Tuning the uniaxial stress of MgSnTeSe (P4/mmm) through the strain along [110] under uniaxial stress

To find where the uniaxial stress of MgSnTeSe (P4/mmm) equals 1.038 GPa within 0.100 GPa, we vary the strain along [110] under uniaxial stress and calculate each setting with PET-OMat-S in UPET. We compute this quantity only at -1.5, -0.75, +0.75 and +1.5 %.

At +1.5 %, the calculation yields 1.431 GPa. Because more stretching needs more tensile stress and the present value is too high, we choose +0.75 % as the next setting. It gives 0.741 GPa. No setting meets the tolerance. The target of 1.038 GPa lies between the results for the neighbouring settings +0.75 % and +1.5 %, but neither falls close enough. The closest is +0.75 %, with 0.741 GPa, and a straight line between the two results reaches the target at about +1.07 %.